# Screening crystals that contain ruthenium for a target mean nearest-neighbour distance

Goal: find which of 12 crystals that contain ruthenium has a mean nearest-neighbour distance of 2.6422 Å, within 0.0200 Å. The mean nearest-neighbour distance is calculated for one candidate at a time with PBEsol in VASP.

The mean atomic mass is already known for every candidate and is listed below.

\begin{tabular}{lrr}
\hline
candidate & structure & mean atomic mass (u) \\
\hline
NiRuGe2 & Heusler & 76.26 \\
Ba2YbRuO6 & Fm-3m & 64.48 \\
TaRuN & P4/nmm & 98.68 \\
NiIrRu & I4mm & 117.33 \\
Cu5AgPtRu & Pmm2 & 90.22 \\
SrPtRu & Imma & 127.92 \\
RuMo & R-3m & 98.51 \\
CoNiPtRu & P4mm & 103.44 \\
Zr2Nb2RuN5 & R3m & 53.94 \\
AlRu5 & P-62m & 88.72 \\
IrRuSi2 & P4/mmm & 87.36 \\
NbCoIrRu & Pmmm & 111.28 \\
\hline
\end{tabular}

The choice follows earlier results for crystals that contain ruthenium: those with a higher mean atomic mass mostly have a larger mean nearest-neighbour distance as well.

CoNiPtRu is calculated first and gives 2.5450 Å.

That is below the target, so the next candidate should have a higher mean atomic mass: NbCoIrRu, whose mean atomic mass is 111.28 u. It gives 2.6601 Å.

Close enough to 2.6422 Å, so this crystal is the one looked for.